The task is to pick, from 8 films that contain titanium, a crystal whose surface energy is 1.19 J/m², within 0.05 J/m². The surface energy is computed with LDA in SIESTA 5.4.2, one candidate after another.

Earlier calculations give the mean nearest-neighbour distance for every candidate, listed below.

| candidate | crystal structure | film | mean nearest-neighbour distance (Å) |
|---|---|---|---|
| Ti2C(110) | Fd-3m | 6.4 Å | 2.05 |
| TiNbMo2(010) | Imm2 | 4.4 Å | 2.55 |
| TiO2(100) | rutile | 9.2 Å | 1.84 |
| Ti2N(001) | I4_1/amd | 8.8 Å | 2.03 |
| TiNiGe2(100) | Pmn2_1 | 7.7 Å | 2.44 |
| TiS(11-20) | WC type | 8.1 Å | 2.39 |
| Li2TiF6(001) | P4_2/mnm | 8.9 Å | 1.86 |
| HfTiO4(100) | I-4m2 | 5.8 Å | 1.88 |

Among films that contain titanium, the earlier results show a trend: a larger mean nearest-neighbour distance mostly comes with a higher surface energy. This tells us where to look.

1. First up is TiNbMo2(010), and its surface energy is 2.87 J/m².
2. The value is above the target. A crystal with a smaller mean nearest-neighbour distance is needed, so I took Ti2N(001) (mean nearest-neighbour distance of 2.03 Å), and it gives 2.42 J/m².
3. Since the result is too high, I moved to a crystal with a smaller mean nearest-neighbour distance, namely TiO2(100) (1.84 Å), which gives 1.17 J/m².

With this result the crystal counts as a match for 1.19 J/m², and no further candidates need to be checked.